**Finding the share of Se replaced by Te that gives ZnCdSe2 (R3m) a set mean nearest-neighbour distance**

The question is which share of Se replaced by Te brings the mean nearest-neighbour distance of ZnCdSe2 (R3m) to 2.6710 Å, within 0.0090 Å. Each run uses LDA in SIESTA 5.4.2. The search is limited to runs at 0, 25, 50, 75 and 100 %.

Run one: 25 %, with 2.5109 Å. One run cannot tell which way raises the value. A run at 75 % gives 2.6040 Å. The step helped but fell short. A run further on, at 100 %, yields 2.6729 Å. The result lies within tolerance, and the search is complete after three runs. Interpolating between runs puts exactly 2.6710 Å at about 99.3 %.